Among 8 crystals of three elements, a crystal with a minimum direct gap of 1.078 eV, within 0.070 eV, was sought. Candidates were calculated one after another using optB88-vdW in Quantum ESPRESSO 7.5. Structural relaxation had been done earlier with r2SCAN, and those structures were used as input.

Values of mean atomic mass, available in advance for all candidates, are listed here.

```
candidate           mean atomic mass (u)
Ag3SBr (Fmm2)                       87.1
Cs2ZrCl6 (Fm-3m)                    63.3
KHgS (C2/m)                         90.6
Sc4InN5 (I4/m)                      36.5
SrCu2O2 (I4_1/amd)                  49.3
BeCd4Se5 (I-4)                      85.4
Cs2TeCl6 (Fm-3m)                    67.3
Cs2PtCl6 (Fm-3m)                    74.8
```

The choice was guided by earlier results for crystals of three elements: in most of them, a higher mean atomic mass came with a smaller minimum direct gap.

Starting with SrCu2O2, the result was 1.959 eV. The value was too high. The search moved to a higher mean atomic mass with Cs2TeCl6 (67.3 u), which gave 2.828 eV. The result for Cs2TeCl6 moved away from the target, against the rule of thumb, so mean atomic mass was not all that counted. The search continued. Being too high, the value called for a crystal with a higher mean atomic mass. KHgS, at 90.6 u, was chosen and gave 1.037 eV. With a result within the tolerance around the target of 1.078 eV, this crystal was taken as the match after three runs.